This search looks for the pressure at which CsRbPtCl6 (F-43m) reaches a mean nearest-neighbour distance of 2.5327 Å, within 0.0050 Å. I ran the calculations with PET-MAD-S 1.6 in UPET. Calculations can be carried out at 0, 2, 4 and 8 GPa and at no other setting.

I started at 4 GPa and obtained 2.5629 Å. The value so far is too high. Since pressure usually brings the atoms closer together, I moved to 8 GPa, which gave 2.5307 Å. The result lies within the tolerance of the target, so no further runs are needed.